Target: in-plane stress of NaSn2As2 (R-3m) equal to 1.50 GPa ± 0.20 GPa, varying the biaxial strain in the (0001) plane. Method: r2SCAN, run in VASP. Runs can be performed at -1.5, -0.75, +0.75 and +1.5 %, and at no other setting.

A first calculation at +0.75 % returns 0.86 GPa. Present result: too low. Relevant relation: more stretching needs more tensile stress. Next setting: +1.5 %. Result at +1.5 %: 1.63 GPa. The result lies within the tolerance, so the search ends here. Linear interpolation between the runs places the exact value of 1.50 GPa at about +1.373 %.